**Finding a target maximum zone-centre phonon frequency without LO shift among crystals of space group R3m**

Out of 14 crystals of space group R3m, we want one whose maximum zone-centre phonon frequency without LO shift comes to 343 cm⁻¹, with a tolerance of 20 cm⁻¹. The maximum zone-centre phonon frequency without LO shift is computed with SevenNet-0 in SevenNet, one candidate after another. Here are the mean nearest-neighbour distances of the candidates, all from earlier calculations.

```
candidate   mean nearest-neighbour distance (Å)
GaIn4AsP4                                  2.53
TiRuCN                                     1.96
GeSn2N4                                    2.04
KVS2                                       2.62
ScAlO3                                     1.93
PrYO2F2                                    2.37
In7Cu4Sb                                   2.77
In2SbP                                     2.65
Ga5SbAs4                                   2.50
MgAlInO4                                   1.96
ZrHf2NbO8                                  2.18
BaZrO2F2                                   2.24
MgZrNi2Sb2                                 2.63
InPbAsSe                                   2.75
```

Among crystals of space group R3m, a larger mean nearest-neighbour distance mostly goes with a lower maximum zone-centre phonon frequency without LO shift, according to earlier results. That helps us decide which candidate to try. Our first candidate, ScAlO3, gives a maximum zone-centre phonon frequency without LO shift of 671 cm⁻¹. Too high. We pick PrYO2F2, whose mean nearest-neighbour distance is larger at 2.37 Å, and obtain 440 cm⁻¹. Fitting a straight line to the last two results gives a mean nearest-neighbour distance of about 2.55 Å. The best match left is GaIn4AsP4 (2.53 Å), which comes out at 332 cm⁻¹. That matches the target within the tolerance, and the search ends with this crystal.